Finding the share of Se replaced by S that sets the volume per atom of MgCd4HgSe6 (Cm)

At which share of Se replaced by S does the volume per atom of MgCd4HgSe6 (Cm) reach 25.19 Å³, within 0.10 Å³? Calculations with AM05 in SIESTA answer this. Only the values 0, 33.3, 50, 83.3 and 100 % can be sampled in the calculations.

We start at 0 %. The result is 28.58 Å³. Run one used the outermost setting, and the value came out too high. The remaining settings are all on one side. The search moved to 50 %. This run gave 26.73 Å³.

Not far enough yet. Continuing in the same direction, the run at 83.3 % gives 25.54 Å³. The last two runs, joined by a straight line, point to about 93 %. At 100 %, the nearest available setting, the result is 24.96 Å³. The search stops here with no result within the tolerance. The neighbouring settings 83.3 % and 100 % bracket the target of 25.19 Å³. The closer one is 100 %, at 24.96 Å³. A linear estimate between them puts the target at about 93 %.